This report tracks a search: we vary the pressure for Nb5CN4 (P-6m2) until its mean nearest-neighbour distance reaches 2.197 Å within 0.001 Å, calculating with PBEsol in VASP. We restrict the search to 0, 3, 6 and 12 GPa, since the setup allows runs at these settings only.

The first result is 2.209 Å, at 0 GPa.

The current value is too high, and pressure usually brings the atoms closer together. The next run therefore uses 6 GPa and returns 2.197 Å. This lies within the tolerance, and the search closes after two runs.